This search looks for the share of Sb replaced by P at which the maximum zone-centre vibration frequency of AlGaSbAs (P3m1) comes to 408.5 cm⁻¹, within 4.0 cm⁻¹, using MACE-MPA-0+D3(BJ) in MACE. The available runs cover 0, 33.3, 66.7 and 100 % and no other settings.

The search begins at 66.7 %, with a result of 389.9 cm⁻¹. The value lies below the target. A single run gives no direction, so we try 0 % next and obtain 322.6 cm⁻¹. A straight line through the last two runs reaches the target at about 85 %. The nearest available setting is 100 %, which gives 406.5 cm⁻¹. This lies within the tolerance of the target, so the search ends here.